The study seeks the biaxial strain in the (001) plane at which FeP (Pnma) has a density of 6.391 g/cm³, within 0.007 g/cm³. We run PBE in VASP 6.6.1 to find it. Runs are available at -1.5, -1, -0.5 and 0 % and at no other setting.

We start at 0 % and obtain 6.353 g/cm³.

The value so far is too low. Since stretching a crystal usually lowers its density, the search moves to -1 %, which gives 6.440 g/cm³.

A straight line through the last two runs reaches the target at about -0.44 %. The nearest available setting, -0.5 %, gives 6.396 g/cm³.

This is within the tolerance, so the search ends.